Among 8 crystals of the CsCl type, we search for a density of 6.95 g/cm³, with a tolerance of 0.30 g/cm³. The density is calculated for one candidate after another, with revPBE+D3(BJ) in the unnamed code. The mean atomic mass of each candidate is already known. It is listed below.

| candidate | mean atomic mass (u) |
|---|---|
| TiNi | 53.28 |
| AlNi | 42.84 |
| NaCl | 29.22 |
| LiO | 11.47 |
| PbTe | 167.40 |
| HfPd | 142.46 |
| TiCo | 53.40 |
| AlRu | 64.03 |

For crystals of the CsCl type, earlier results show that the mean atomic mass and the density mostly rise together. So a higher mean atomic mass points to a higher density. I chose candidates with this in mind. We start with AlRu. The result is 8.22 g/cm³. Since the result is too high, we look for a lower mean atomic mass. AlNi has 42.84 u. Its result is 6.21 g/cm³. A linear estimate from the last two results gives a mean atomic mass of about 50.64 u. TiNi is the closest of the remaining candidates, with 53.28 u. It gives 6.90 g/cm³. This result is within the tolerance, so the search is over. This is the crystal we wanted.